Which of 15 crystals that contain potassium has a band gap of 5.59 eV, to within 0.20 eV? We calculate the band gap for one candidate at a time, using PBE in Quantum ESPRESSO. Earlier calculations provide the following values of the formation energy for the candidates.

| candidate | structure | formation energy (eV/atom) |
|---|---|---|
| CsKNa2Au4 | Pmmm | -0.24 |
| KBiO2 | R-3m | -1.29 |
| KMnS2 | C2/c | -0.91 |
| K5Ca2Bi3 | I4/mmm | -0.54 |
| K2TlAuI6 | P4/mmm | -0.79 |
| KNaGeF6 | F-43m | -2.70 |
| KNb2CuO6 | R32 | -2.13 |
| KNa2AuO2 | Pnnm | -1.09 |
| K3NaTe2 | P-4m2 | -0.98 |
| KHg2 | Imma | -0.28 |
| KBS2 | R3m | -0.23 |
| K3BrCl2 | Immm | -1.95 |
| KNa2Nb3S9 | P3m1 | -0.90 |
| KSbSO2 | P4mm | -1.03 |
| K5NaTe3 | P-62m | -0.86 |

For crystals that contain potassium, earlier results suggest that the band gap is mostly smaller where the formation energy is higher. This is our guide in choosing the next candidate. The search starts with K3NaTe2, for which we obtain 2.05 eV. The result is below the target, so the next candidate should have a lower formation energy. We choose KNb2CuO6, with -2.13 eV/atom, and get 0.30 eV. The result for KNb2CuO6 has moved away from the target, against the rule of thumb, so formation energy is not all that counts. We carry on with the search. We are below the target, so we go to KNaGeF6, whose formation energy is lower at -2.70 eV/atom. This gives 5.69 eV. That falls within the tolerance, so the search among the crystals is complete.